We seek the biaxial strain in the (001) plane at which the volume per atom of Sr2RuS2O2 (Imm2) equals 18.55 Å³ to within 0.04 Å³. The calculations use r2SCAN as implemented in VASP 6.6.1. Runs are limited to -1, 0, +1 and +2 %, and no intermediate settings are available.

At 0 %, the starting point, the result is 18.30 Å³.

So far the value is too low. It is known that stretching a crystal usually gives it more volume. The search therefore moves to +2 %, which gives 18.80 Å³.

A linear estimate from the last two results places the target near +1.0 %. We therefore run at +1 %, the closest available setting, and obtain 18.55 Å³.

This agrees with the target of 18.55 Å³ within the tolerance, and the search ends after three runs.